Search over biaxial strain in the (100) plane for a target maximum zone-centre phonon frequency without LO shift in Zr2CN (P4/mmm)

Search log for Zr2CN (P4/mmm): which biaxial strain in the (100) plane gives a maximum zone-centre phonon frequency without LO shift of 513.46 cm⁻¹, with a tolerance of 3.00 cm⁻¹? Each point is a PET-MAD-S 1.6 calculation in UPET. We can run at -1.5, 0, +1.5 and +3 %, with nothing in between.

At 0 %, the first calculation returns 476.38 cm⁻¹.

This falls short of the target, but a single result does not fix the direction, so the second calculation is placed at +3 %. It comes out at 456.19 cm⁻¹.

The last step moved away from the target, so the search turns to −1.5 % on the opposite side, with 513.83 cm⁻¹.

That is within tolerance, so the search stops here.